## Searching crystals that contain sodium for a target density

We look among 9 crystals that contain sodium for a density of 4.69 g/cm³ within 0.10 g/cm³, calculating one candidate after another with WC in SIESTA.

The mean atomic mass, already known, is listed for each candidate:

```
candidate,structure,mean atomic mass (u)
Na2TiCrO6,P4/mmm,24
NaHg2Bi,Heusler,158
KNa3Cl4,Pm-3m,31
NaS,P-62m,28
NaGa2AgTe4,I-4,98
KNaGa2O4,C2/m,33
K4NaCl5,R-3m,36
Na2Te,antifluorite,58
NaLaSe2,R-3m,80
```

Guide: for crystals that contain sodium, earlier results show a higher density mostly where the mean atomic mass is higher. Start with NaS: 2.03 g/cm³. Too low. Next is NaLaSe2, whose mean atomic mass is higher (80 u). Result: 4.75 g/cm³. This is the crystal sought. The search took two runs.